Which strain along [001] under uniaxial stress gives TiIrO4 (Cmmm) a volume per atom of 10.536 Å³, within 0.007 Å³? Runs with PBEsol in Quantum ESPRESSO settle it. Only -2, -1, 0, +1 and +2 % are available as settings for the runs.

Starting point: +1 %, giving 10.573 Å³. The current result is too high. Because stretching a crystal usually gives it more volume, the step goes to −1 %. It gives 10.507 Å³.

A straight line through the last two runs reaches the target near −0.1 %. The nearest available setting is 0 %, which gives 10.539 Å³. This meets the target: at 0 % the value is 10.539 Å³.